Which of 8 crystals of space group R32 has a formation energy of -0.152 eV/atom, to within 0.030 eV/atom? To answer this, the formation energy is calculated for one candidate at a time, with PET-OMAD-S in UPET.

Earlier calculations give the mean nearest-neighbour distance for every candidate, as set out in the following table.

```
candidate  mean nearest-neighbour distance (Å)
Ta3Nb3Ge2                                2.630
Mo3P2C                                   2.338
TaW2N3                                   2.190
Zr3Mo3Si2                                2.607
ZrBe5                                    2.311
GaInS3                                   2.477
AlB2N3                                   1.524
Sc5AlN6                                  2.056
```

Within crystals of space group R32, earlier calculations suggest that a larger mean nearest-neighbour distance usually comes with a higher formation energy. That tendency guides which candidate is tried next.

We start with ZrBe5. Its formation energy is 0.334 eV/atom. That is too high, so the next candidate is a crystal with a smaller mean nearest-neighbour distance: Sc5AlN6, whose mean nearest-neighbour distance is 2.056 Å. It gives -1.827 eV/atom. Assuming a straight line through the last two results gives an estimated mean nearest-neighbour distance of 2.254 Å. Of the candidates still open, TaW2N3, with 2.190 Å, is closest. It gives -0.680 eV/atom. The search ends here without a match. Judging by the results so far and the rule that guided the search, the crystal sought should have a mean nearest-neighbour distance between 2.190 Å and 2.311 Å, yet none of the candidates still untried falls in that range. The closest result was that of ZrBe5, at 0.334 eV/atom.